For HfTiO4 (I-4m2), I'm looking for the biaxial strain in the (001) plane that gives a volume per atom of 12.84 Å³ ± 0.01 Å³, using r2SCAN in GPAW 26.7.0. Calculations were possible at 0, +0.8, +1.6 and +2.4 %, and at no other settings.

First run at 0 %: 12.76 Å³.

The value so far is too low. Since stretching a crystal usually gives it more volume, the next run goes to +0.8 %, which gives 12.84 Å³.

That is within the tolerance, so the search stops here.